Biaxial strain in the (001) plane as a handle on the density of Ni7PdSi4Ge4 (Pm)

So, for Ni7PdSi4Ge4 (Pm), we're looking for the biaxial strain in the (001) plane where the density comes out at 7.019 g/cm³, within 0.007 g/cm³. Each run is a PBE calculation in the unnamed plane-wave code. Our options for the calculation are 0, +0.75, +1.5 and +2.25 %. Any answer has to be one of these.

First we try 0 %, which gives 7.154 g/cm³. So far the result is too high. We know that stretching a crystal usually lowers its density. That points us to +1.5 %, which comes out at 7.057 g/cm³.

A linear estimate from the last two runs points to about +2.09 %. Taking the nearest available setting, +2.25 %, we get 7.016 g/cm³. Here the result is inside the tolerance, and the search is done after three runs.